The task in this entry is to find, among 10 crystals that contain caesium, one whose maximum zone-centre phonon frequency without LO shift is 559 cm⁻¹ within 20 cm⁻¹. Each candidate is calculated separately with MACE-MPA-0 in MACE 0.3.16.

For each candidate, the table gives its volume per atom from earlier calculations.

```
candidate     structure  volume per atom (Å³)
Cs2Mg3SeN2       P6/mmm                  34.1
Cs2InAuCl6       Pmn2_1                  33.5
Cs2LiInI6        P4/mmm                  45.7
CsTi2BiO6        P4/mmm                  12.8
CsLi6BiO6          R-3m                  11.8
Cs4ZnAsP            R3m                  44.9
CsLiBi2O6            R3                  15.7
CsCaIBr2           Pmma                  41.6
CsKNb2O6         P4/mmm                  14.0
Cs2Ba2Br3Cl3      P-4m2                  47.0
```

I choose candidates with the help of earlier results for crystals that contain caesium: in these, the volume per atom and the maximum zone-centre phonon frequency without LO shift mostly move in opposite directions, so a larger volume per atom points to a lower maximum zone-centre phonon frequency without LO shift.

I start with CsCaIBr2 and obtain 183 cm⁻¹. The value falls short of the target. Next comes CsLiBi2O6, with a smaller volume per atom of 15.7 Å³, and it gives 557 cm⁻¹. With this result the crystal matches the target, and I stop.